The task is to find the pressure at which K3NaCrCl6 (R-3m) has a lattice parameter c of 6.1644 Å, to within 0.0300 Å. The calculations use PBEsol in VASP. The choice of settings is limited to 0, 2, 4 and 8 GPa.

Starting at 0 GPa gives 6.8253 Å. So far the result is too high. We know that pressure usually shortens the lattice parameters. This points to 2 GPa as the next setting, which gives 6.5781 Å. A straight line through the last two runs reaches the target at about 5.3 GPa. The nearest available setting is 4 GPa, which gives 6.4112 Å. The linear estimate from the last two runs is about 7.0 GPa. We use the closest setting, 8 GPa, and get 6.1836 Å. The value is close enough to the target, so the search ends after four runs.

The following table summarizes every run in the order in which it was performed.

```
pressure (GPa),c (Å)
0,6.8253
2,6.5781
4,6.4112
8,6.1836
```